A Young's modulus of 235.6 GPa, within 8.0 GPa, is the target for a search among 12 crystals of space group Cmm2. The calculations use PET-OMat-S in UPET, one candidate after another.

From earlier calculations, the candidates have the following values of volume per atom:

```
candidate,volume per atom (Å³)
Li3NbTe2S2,26.7
Mg3Zn3Cd2S8,22.7
Mg3Zn2BeCd2S8,21.8
CaMg2CdI2N2,25.4
Nb2RuWO8,11.9
Mg3Zn3Cd2Te8,33.0
TaNbNiMo3,15.7
IrRu2MoO8,11.0
Si5Sn3,25.7
ZrHfTaNbO8,12.6
KEuZn5Pd5,18.8
Mg3Zn3Cd2Se8,26.3
```

The search is guided by a trend seen in earlier results for crystals of space group Cmm2: where the volume per atom is larger, the Young's modulus is mostly lower.

First comes Li3NbTe2S2. Its Young's modulus is 19.9 GPa. This is too low, so the next candidate has a smaller volume per atom: IrRu2MoO8, at 11.0 Å³. It gives 254.5 GPa. A straight line through the two latest results gives about 12.3 Å³ for the volume per atom. The nearest candidate left, ZrHfTaNbO8 at 12.6 Å³, gives 206.5 GPa. A linear estimate from the last two results points to a volume per atom of about 11.6 Å³. The closest remaining candidate is Nb2RuWO8, at 11.9 Å³, which gives 230.6 GPa. This is the crystal that was looked for, and the search stops here.